Objective: find the biaxial strain in the (0001) plane at which the minimum direct gap of ZnSe (P6_3mc) reaches 1.17 eV within 0.02 eV. Each run is a PBEsol calculation in VASP 6.6.1. Runs are available only at the following settings: 0, +1.2, +2.4 and +3.6 %.

Run 1, at 0 %: 1.25 eV.

The initial run, at the outermost available setting, gave a value that is too high. One side of the range is left. +1.2 % is tried next and yields 1.17 eV. This meets the target within the tolerance, which concludes the search.